### Which of the crystals that contain hafnium comes closest to the wanted density

The goal is a crystal with a density of 6.00 g/cm³, within 0.30 g/cm³, from among 11 crystals that contain hafnium. Each candidate is computed separately using PBE in the unnamed plane-wave code.

Listed below is the mean atomic mass, already available, for each candidate.

| candidate | mean atomic mass (u) |
|---|---|
| HfB4 (I4/mmm) | 44.3 |
| Mg3Hf (Cu3Au type) | 62.9 |
| HfAl5N6 (P-3m1) | 33.1 |
| HfSn2Te6 (P-31m) | 131.3 |
| Hf4N2O (R-3m) | 108.3 |
| HfH8 (I4/mmm) | 20.7 |
| Hf2Br (P6/mmm) | 145.6 |
| Hf4H3 (P-42m) | 102.4 |
| HfO2 (P6/mmm) | 70.2 |
| HfRu5 (F-43m) | 114.0 |
| Hf4C (P6/mmm) | 145.2 |

The choice is guided by earlier results for crystals that contain hafnium. In these, a higher mean atomic mass mostly accompanies a higher density.

Hf4C is calculated first and gives a density of 9.37 g/cm³. Since the value is too high, the search moves to a lower mean atomic mass. Hf4H3, with 102.4 u, gives 12.01 g/cm³. Hf4H3 does not follow the expected trend, since its result lies further from the target. The mean atomic mass is not the only influence. The search is continued. Since the value is too high, the search moves to a lower mean atomic mass. HfH8, with 20.7 u, gives 6.22 g/cm³. The target was 6.00 g/cm³. This crystal meets it within the tolerance, so the search stops here.